**Searching crystals of two elements for a wanted c-axis lattice thermal conductivity at 300 K**

Goal: find a crystal among 13 crystals of two elements with a c-axis lattice thermal conductivity at 300 K of 220 W/(m K) ± 30 W/(m K). Each candidate gets its own PBEsol run in VASP. We already have the Debye temperature for all candidates from earlier calculations:

| candidate | elastic Debye temperature (K) |
|---|---|
| ScN (P6_3/mmc) | 615.6 |
| SiC3 (P-4m2) | 1454.7 |
| BAs (wurtzite) | 681.9 |
| GeSe (R3m) | 286.6 |
| Si7Ge (I-42m) | 567.4 |
| Si7Sn (P-4m2) | 498.1 |
| SiSn (wurtzite) | 320.9 |
| GeSe2 (I-42d) | 169.2 |
| AlN (P4_2/mnm) | 833.5 |
| MoN2 (P6_3/mmc) | 856.8 |
| Mg3P2 (P-3m1) | 446.5 |
| BN (wurtzite) | 1905.5 |
| Si9Ge (I-4) | 577.8 |

For crystals of two elements, previous results show the c-axis lattice thermal conductivity at 300 K is mostly higher where the Debye temperature is higher. We use this to pick the next candidate.

I started with SiSn, which gives a c-axis lattice thermal conductivity at 300 K of 50 W/(m K).

That's too low, so next is a crystal with a higher Debye temperature: ScN, at 615.6 K. It gives 121 W/(m K).

A straight line through the last two results puts the target at a Debye temperature of about 1026.5 K. Among the remaining candidates, MoN2 comes nearest, at 856.8 K. It gives 136 W/(m K).

Too low. Going to a higher Debye temperature, I picked SiC3 (1454.7 K), which gives 221 W/(m K).

This result fits, so this crystal is the answer and the search ends.